We search among 10 crystals that contain nitrogen for one with a band gap of 1.11 eV within 0.20 eV, computing one candidate at a time with HSE06@PBE in GPAW. The structures come from a prior relaxation with r2SCAN.

We start from the mean atomic mass, which is known for all candidates:

\begin{tabular}{lrr}
\hline
candidate & structure & mean atomic mass (u) \\
\hline
ZnCd2WN4 & Pc & 66.3 \\
Si3Ge3N8 & Cc & 29.6 \\
Ge3N2O3 & Cmc2\_1 & 36.7 \\
Sr3Si6N2O12 & P-3 & 28.3 \\
GaN & wurtzite & 41.9 \\
CaMgHN & I-4m2 & 19.8 \\
Zr3SiGe2N8 & Pm & 39.9 \\
Ca2AuN & Heusler & 72.8 \\
Ga4N3F3 & Cm & 37.8 \\
In5BN6 & R3 & 55.7 \\
\hline
\end{tabular}

Among crystals that contain nitrogen, a higher mean atomic mass has mostly gone together with a smaller band gap in earlier results, and the search makes use of this.

For ZnCd2WN4, the first candidate, we obtain a band gap of 2.52 eV. Too high. Next comes Ca2AuN, with a higher mean atomic mass of 72.8 u. We obtain 0.94 eV. With 0.94 eV, Ca2AuN reaches the target of 1.11 eV. We stop after two runs.